**Cu2SnS3 (Cc): the biaxial strain in the (001) plane that gives the wanted mean nearest-neighbour distance**

For Cu2SnS3 (Cc), the biaxial strain in the (001) plane giving a mean nearest-neighbour distance of 2.299 Å (within 0.002 Å) is determined by a series of WC runs in SIESTA. No settings other than -2.4, -1.2, 0, +1.2 and +2.4 % were considered in the runs.

The search is started at -2.4 %, which gives 2.284 Å.

The result is too low, and stretching a crystal usually moves its atoms apart. The next setting is therefore -1.2 %, for which 2.293 Å is obtained.

From the last two runs, a straight line suggests about -0.4 %. The closest setting available is 0 %, which yields 2.303 Å.

The search ends without a match. Between the adjacent settings -1.2 % and 0 % the target of 2.299 Å is crossed, but both results are outside the tolerance. The nearest is 0 % with 2.303 Å, and interpolation suggests about -0.5 %.